# A crystal with a chosen formation energy among crystals that contain aluminium

To identify which of 14 crystals that contain aluminium has a formation energy of −0.508 eV/atom within 0.040 eV/atom, we calculate the candidates one at a time with PET-OMat-S+D3(BJ) in UPET 0.3.1.

Earlier calculations report the volume per atom of all candidates, and the table below summarises these values.

| candidate | volume per atom (Å³) |
|---|---|
| YScAlInN4 (Pmm2) | 11.840 |
| Al3InAs2P2 (Pm) | 22.702 |
| AlGaIn2AsN3 (Amm2) | 16.010 |
| AlIn4As5 (I-4m2) | 27.294 |
| Al3SbAs2 (P3m1) | 24.807 |
| Al4AsP3 (Amm2) | 20.849 |
| Al3In2AsP4 (R3m) | 22.749 |
| AlGaIn4Se3S3 (Cm) | 23.851 |
| AlGa4P5 (Cm) | 20.190 |
| Al2SbAs (R3m) | 25.875 |
| Al2Se3 (Cc) | 24.360 |
| ScAlGa2N4 (Pm) | 11.906 |
| AlInAsP (R3m) | 24.067 |
| Al2InAsP2 (Imm2) | 22.616 |

For crystals that contain aluminium, earlier results link a larger volume per atom to a higher formation energy in most cases, which directs the search.

We start with Al2InAsP2, whose formation energy comes out at −0.404 eV/atom. Being above the target, this points to a crystal with a smaller volume per atom, and Al4AsP3, at 20.849 Å³, yields −0.531 eV/atom. This crystal is the one sought, and the search ends.